The aim is to locate the share of Si replaced by Ge for which the mean nearest-neighbour distance of PdSi (Pnma) comes to 2.446 Å within 0.003 Å, using PET-MAD-S 1.6 in UPET. Runs are only possible at 0, 25, 50, 75 and 100 %, so the answer has to come from one of those settings.

Starting at 100 %, the calculation yields 2.496 Å.

The first run used the setting at the very end of the range, and its result was too high, so the search continued with the settings on the only side left, beginning with 50 %. It gave 2.466 Å.

A straight line through the last two runs reaches the target at about 17 %. The nearest available setting is 25 %, which gives 2.453 Å.

Drawing a straight line through the two most recent points puts the target near 12 %, so the next run is at 0 %, the closest setting available, and it yields 2.444 Å.

That meets the target within the tolerance, so we can stop here.